The strain along [001] under uniaxial stress at which SiGeO4 (Cmmm) reaches a target maximum zone-centre phonon frequency without LO shift

The aim here is to find the strain along [001] under uniaxial stress that gives SiGeO4 (Cmmm) a maximum zone-centre phonon frequency without LO shift of 841.7 cm⁻¹ within 0.6 cm⁻¹. All calculations were done with PBE in VASP. Only -1.5, 0, +1.5 and +3 % can be used as settings.

A first run at 0 % results in 845.6 cm⁻¹. The value is too high. Since one run alone does not indicate the direction, I tried +1.5 % next and obtained 841.8 cm⁻¹. That is close enough to the target of 841.7 cm⁻¹, and no further runs were needed.